Crystals of space group Cm: selection by formation energy

A search was made among 9 crystals of space group Cm for a formation energy of -0.6039 eV/atom, within 0.0500 eV/atom, with each candidate calculated in turn using PBE in SIESTA. Earlier calculations had already provided the volume per atom for each candidate, as shown below.

```
candidate    volume per atom (Å³)
In5Sb2P3                   30.564
Ga5InN6                    12.564
TiTa2NbC4                  11.008
InAlN2                     13.284
Al8AsP7                    21.402
Bi2Sb2PClO4                19.084
Si5Sn3                     26.150
NaLiNbO2                   13.023
In2GeSnO7                  14.538
```

Among crystals of space group Cm, a larger volume per atom had been found mostly to go with a higher formation energy in earlier results. The search made use of this trend.

The first calculation, for In2GeSnO7, yielded -1.4597 eV/atom.

The value lay below the target, so the search moved to a larger volume per atom. For Si5Sn3, with 26.150 Å³, the calculation gave 0.2167 eV/atom.

A linear estimate based on the last two results gave a volume per atom of about 20.466 Å³. The candidate Al8AsP7, with 21.402 Å³, was closest and resulted in -0.6290 eV/atom.

This result identified the crystal that had been sought, after three runs.